Goal: find the biaxial strain in the (11-20) plane that brings the volume per atom of Ge5Sn3 (P3m1) to 27.727 Å³ within 0.060 Å³, using PET-OMat-S calculations in UPET 0.3.1. The settings open to me are -3, -2, -1 and 0 %. Nothing in between can be run.

The first run, at 0 %, gives 28.541 Å³. Status: the value is too high. From physics, stretching a crystal usually gives it more volume. I therefore ran −1 % next, which returned 28.140 Å³.

The straight line through the last two results meets the target at about −2.0 %. At −2 %, the closest setting, the result is 27.752 Å³. This value is acceptable, and I stopped the search.